**Screening crystals that contain potassium for a target elastic constant C44**

Sought is the one among 10 crystals that contain potassium whose elastic constant C44 equals 18 GPa within 2 GPa. Each candidate is calculated in turn with MACE-MPA-0 using MACE 0.3.16.

Listed below is the volume per atom for each candidate, as found in earlier calculations.

```
candidate    structure  volume per atom (Å³)
K3NaTe2O6          P-3                  19.2
KLuTe2            R-3m                  34.9
KHf2TiO6         Fm-3m                  13.8
KBi2       cubic Laves                  36.8
KLaGeO4         P4/nmm                  14.2
KNaH2           P4/mmm                  18.7
K2NaCrF6         Fm-3m                  15.3
KMg2InS4         I-42m                  25.9
KZn4AsO3         P-6m2                  17.3
K2TaNbO6         Fm-3m                  13.2
```

In earlier results for crystals that contain potassium, those with a larger volume per atom were mostly the ones with a lower elastic constant C44. This is used to pick the next candidate.

1. The search begins with K2TaNbO6, which gives 89 GPa.
2. For KBi2, chosen for its larger volume per atom of 36.8 Å³ after a result that was too high, the calculation gives 9 GPa.
3. Linear estimate from the last two results: a volume per atom of about 34.1 Å³. Nearest among those left is KLuTe2 with 34.9 Å³. Its result is 16 GPa.

Since the result falls within the tolerance of the target, this crystal is the answer and the search ends.